A crystal with a chosen minimum optical phonon frequency from among crystals that contain indium

The question here is which of 13 crystals that contain indium has a minimum optical phonon frequency of 31.8 cm⁻¹, within 3.0 cm⁻¹. The minimum optical phonon frequency is calculated with PBEsol in the unnamed code, for one candidate at a time. The bulk modulus of each candidate is already known from earlier calculations and is listed in the following table.

| candidate | structure | bulk modulus (GPa) |
|---|---|---|
| In5Sb3P2 | R3m | 49 |
| ScAlIn2O6 | P-6m2 | 179 |
| Y4InN5 | R-3m | 172 |
| ScGaIn2O6 | P-6m2 | 175 |
| ScInN2 | Pmn2_1 | 141 |
| CaIn2O4 | spinel | 131 |
| Al3Ga2InSb6 | P3m1 | 50 |
| In2AgAu2 | P-3m1 | 93 |
| SrMg2InSn | I4mm | 41 |
| AlInB2P4 | Amm2 | 108 |
| InAuSn | half-Heusler | 75 |
| AlGa2In3P6 | P31m | 74 |
| InCuSe2 | P3m1 | 60 |

Previous calculations on crystals that contain indium indicate that the minimum optical phonon frequency is mostly higher where the bulk modulus is higher. This relation, limited to crystals that contain indium, is used to choose the next candidate. A first calculation, for ScAlIn2O6, gives 81.5 cm⁻¹. To bring the result down, a crystal with a lower bulk modulus is chosen, namely In2AgAu2 at 93 GPa, and it yields 47.7 cm⁻¹. Taking the last two results as lying on a straight line, one expects the target near a bulk modulus of 53 GPa. We therefore calculate Al3Ga2InSb6, whose bulk modulus of 50 GPa is the closest left, and obtain 26.3 cm⁻¹. A straight line through the last two results puts the target at a bulk modulus of about 61 GPa. Of the candidates left, InCuSe2 comes nearest, with 60 GPa, and it gives 31.7 cm⁻¹. The value lies within the tolerance, so this is the crystal the search was meant to find.